Among 8 crystals that contain gallium, one with a minimum direct gap within 0.090 eV of 1.838 eV is sought. Calculations with HSE03 in VASP 6.6.1 are run for one candidate at a time. For the crystal structures, a prior relaxation with PBEsol was used.

Known values of mean atomic mass for all candidates are listed here.

| candidate | structure | mean atomic mass (u) |
|---|---|---|
| GaCuO2 | R-3m | 41 |
| Al2Ga5As6P | R3m | 63 |
| GaAlAs2 | P-4m2 | 62 |
| AlGa3Sb4 | Cm | 90 |
| GaN | wurtzite | 42 |
| K2GaAuCl6 | Fm-3m | 56 |
| AlGaInP3 | P3m1 | 51 |
| Y2ScGaN4 | P2/m | 44 |

Among crystals that contain gallium, a higher mean atomic mass has mostly gone with a smaller minimum direct gap in earlier results, and the search uses this as a guide.

Starting with K2GaAuCl6, the calculation gives 0.191 eV. With the result too low, GaCuO2 follows, having a lower mean atomic mass of 41 u. It gives 3.517 eV. A linear estimate from the last two results gives a mean atomic mass of about 49 u. With 51 u, AlGaInP3 is the closest of the remaining crystals, and it yields 1.805 eV. With this result, the search has found its crystal.